**Identifying one of the point defects in crystals that contain nitrogen with a specified change in volume per atom**

This entry records a search among 12 point defects in crystals that contain nitrogen for one with a change in volume per atom of 1.7 %, to within 0.2 %. Candidates are calculated one after another using PET-OMat-S in UPET. The candidates and their distance to the site's neighbours, as obtained in earlier calculations, are as follows.

| candidate | crystal structure | defect | mean distance to neighbours (Å) |
|---|---|---|---|
| Mg2PN3 | Cmc2_1 | As-doped, cell of 36 atoms | 2.182 |
| ScAlInN3 | Cc | Zn-doped, cell of 36 atoms | 2.051 |
| TaWN2 | Pmm2 | C-doped, cell of 32 atoms | 2.212 |
| Zr3HfN4 | Pmmm | 16.7% Bi | 2.434 |
| HfWN2 | Pmm2 | S-doped, cell of 32 atoms | 2.370 |
| YSc2Ga2N5 | R-3m | Cd-doped, cell of 30 atoms | 2.366 |
| Al2PN | R3m | 25% Si | 1.786 |
| Al5GaN6 | P3m1 | O-doped, cell of 48 atoms | 1.980 |
| Hf2SN2 | P-3m1 | 16.7% C | 2.155 |
| In4PN3 | Pmm2 | 25% Hg | 2.358 |
| NbCrN | P4/nmm | Ta-doped, cell of 24 atoms | 2.176 |
| Zr2Hf5N7 | Immm | 14.3% O | 2.324 |

Previous results for point defects in crystals that contain nitrogen point to a common tendency, namely that a larger distance to the site's neighbours mostly accompanies a larger change in volume per atom. This informs the choice.

1. The first calculation, for C-doped TaWN2, yielded 0.1 %.
2. As the value is too low, the search moved to a larger distance to the site's neighbours, choosing In4PN3 with 25% Hg (2.358 Å). The calculation gave 2.9 %.
3. A linear estimate from the last two results placed the target at a distance to the site's neighbours of about 2.295 Å. The nearest candidate left was Zr2Hf5N7 with 14.3% O (2.324 Å), which gave 0.1 %.

After three runs, no crystal meeting the condition has been found. The results and the search rule together place the distance to the site's neighbours of the wanted crystal between 2.324 Å and 2.358 Å, a range that no remaining candidate occupies. Nearest to the target of 1.7 % was In4PN3 with 25% Hg, with 2.9 %.